The goal is the biaxial strain in the (0001) plane that brings the density of BaPb3 (R-3m) to 9.938 g/cm³, with a tolerance of 0.020 g/cm³. The runs use PBEsol in Quantum ESPRESSO. Our setup supports runs at -1.6, -0.8, 0, +0.8 and +1.6 % only.

A first run at 0 % returns 9.708 g/cm³.

Because stretching a crystal usually lowers its density, a result that is too low points to −1.6 % as the next setting. That run gives 9.927 g/cm³. The result matches the target of 9.938 g/cm³ within the tolerance, and the search stops after two runs.